For YAgPb (P-62m), the share of Pb replaced by Si is sought that gives a formation energy of -0.532 eV/atom to within 0.006 eV/atom. Each setting is evaluated with PET-MAD-S 1.6 in UPET. Runs can be carried out at 0, 33.3, 66.7 and 100 %, and at no other settings.

The first run, at 66.7 %, gives -0.583 eV/atom. A second run at 33.3 % serves to find the direction, as the first value is too low. This run yields -0.531 eV/atom. Since the target of -0.532 eV/atom is met within the tolerance, the search stops here. An interpolation between the calculated points places exactly -0.532 eV/atom at about 33.9 %.